Tuning the mean nearest-neighbour distance of BaSrHf2O6 (Pmm2) by strain along [001] under uniaxial stress

For BaSrHf2O6 (Pmm2), the question was at which strain along [001] under uniaxial stress its mean nearest-neighbour distance would equal 2.228 Å, to within 0.001 Å. Runs with PBE in the unnamed plane-wave code were made to answer it. Runs could be performed only at 0, +1.2, +2.4 and +3.6 %.

Starting at +1.2 %, the first result was 2.234 Å.

Too high a value had been obtained, and with only one run the direction was unclear. At +3.6 %, the second run gave 2.220 Å.

A linear estimate from the last two runs put the target at about +2.2 %, so the next run was made at the nearest available setting, +2.4 %. It gave 2.228 Å.

That value was close enough to 2.228 Å, and no further runs were made. In total the search took three runs.